To identify which of 12 crystals of three elements has a Fermi velocity of 4.538 ×10⁵ m/s within 0.200 ×10⁵ m/s, we calculate the candidates one at a time with PBE in Quantum ESPRESSO.

We collect the volume per atom of the candidates, taken from earlier calculations, in the following table.

| candidate | structure | volume per atom (Å³) |
|---|---|---|
| Na2CdPb | F-43m | 26.6 |
| HfCrC2 | R-3m | 10.6 |
| LiCoO2 | P4/mmm | 8.2 |
| In2CO | R-3m | 13.9 |
| AlInBi2 | R-3m | 29.2 |
| CaCuS2 | P4/mmm | 20.1 |
| AlWN2 | Imm2 | 9.8 |
| Li2TlAg | Heusler | 18.1 |
| NbGaCo2 | P4/mmm | 13.0 |
| HgPbTe2 | R-3m | 32.0 |
| Zr2MnAl | Heusler | 17.8 |
| AlInTe2 | R-3m | 29.1 |

Earlier results for crystals of three elements show that those with a larger volume per atom mostly have a higher Fermi velocity, and this trend guides the choice among the candidates. We start with LiCoO2, whose Fermi velocity comes out at 2.961 ×10⁵ m/s. Since the result is too low, the next candidate has a larger volume per atom. For In2CO (13.9 Å³), we obtain 4.805 ×10⁵ m/s. The last two results place the target at a volume per atom of about 13.1 Å³ on a straight line. Nearest among the remaining crystals is NbGaCo2 (13.0 Å³), which gave 3.807 ×10⁵ m/s. Search terminated without result. From the results so far and the search rule, the sought crystal should have a volume per atom between 13.0 Å³ and 13.9 Å³. None of the untried candidates falls in this interval. Closest value obtained: 4.805 ×10⁵ m/s, for In2CO.